On the choice of biaxial strain in the (001) plane that gives CsCdF3 (cubic perovskite) a desired minimum direct gap

The question here is at which biaxial strain in the (001) plane the minimum direct gap of CsCdF3 (cubic perovskite) reaches 4.17 eV, within 0.02 eV, and calculations with PBEsol in VASP are used to answer it. At our disposal are runs at the settings -2, -1, 0, +1 and +2 % and at no others, and it is within this set that the answer has to be found.

Starting at 0 %, one obtains 4.39 eV. This is too high, and since a single run does not show which way to go, a second run is made at -2 %. It gives 4.50 eV. As the result has moved away from the target, the search turns back to +1 %, on the other side, where the result is 4.29 eV. The last two runs, joined by a straight line, suggest that the target is reached at about +2.7 %. We therefore take +2 %, the nearest setting, and obtain 4.18 eV. This meets the target 4.17 eV within the tolerance, which concludes the search after four runs.